# Tuning the maximum zone-centre phonon frequency without LO shift of C (diamond) through the biaxial strain in the (111) plane

To find the biaxial strain in the (111) plane at which C (diamond) attains a maximum zone-centre phonon frequency without LO shift of 1316.94 cm⁻¹, within 3.00 cm⁻¹, we performed a series of PBE calculations with Quantum ESPRESSO. Since runs are possible only at -1.5, -0.75, 0, +0.75 and +1.5 %, the answer is restricted to these values.

We began at 0 %, where the calculation yields 1290.94 cm⁻¹. Being too low, this result called for a second run to establish the direction of change. At +1.5 %, we obtain 1285.29 cm⁻¹.

The value moved away from the target with the last step, so a run on the opposite side, at -0.75 %, was carried out and gives 1316.81 cm⁻¹. This is close enough to the target of 1316.94 cm⁻¹ to fall within the tolerance, which ended the search.

The runs described above are summarized in the following table in the sequence in which they were made.

```json
[
  {"strain (%)": 0, "max. phonon at Γ, no LO shift (cm⁻¹)": 1290.94},
  {"strain (%)": 1.5, "max. phonon at Γ, no LO shift (cm⁻¹)": 1285.29},
  {"strain (%)": -0.75, "max. phonon at Γ, no LO shift (cm⁻¹)": 1316.81}
]
```